To find the biaxial strain in the (0001) plane that gives Zn2Cd2SeS3 (P3m1) a volume per atom of 22.99 Å³ (within 0.02 Å³), I ran a series of Stillinger-Weber calculations in LAMMPS 22 Jul 2025. The set of settings is fixed at 0, +0.5, +1 and +1.5 %, and runs outside that set are not possible.

A first run at 0 % comes out at 22.84 Å³. Here it helps to recall that stretching a crystal usually gives it more volume. The value is currently too low, so the next run uses +0.5 % and gives 22.98 Å³. That counts as a match for the target, and the search is finished after two runs.